Which uniaxial strain along z gives CdGa2Se4 (I-4) an energy above the undeformed crystal of 2.1 meV/atom? We accept results within 0.2 meV/atom. The calculations use the unnamed code with PBEsol. The available settings are +0.75, +1.5, +2.25 and +3 %. Runs at any other setting are not possible.

At +1.5 %, the first run gives 0.9 meV/atom. From physics we know that the energy rises as the crystal is deformed further. The current value is too low, so we move to +2.25 %. The result is 2.1 meV/atom. It is within the tolerance. So two runs were enough to reach the target.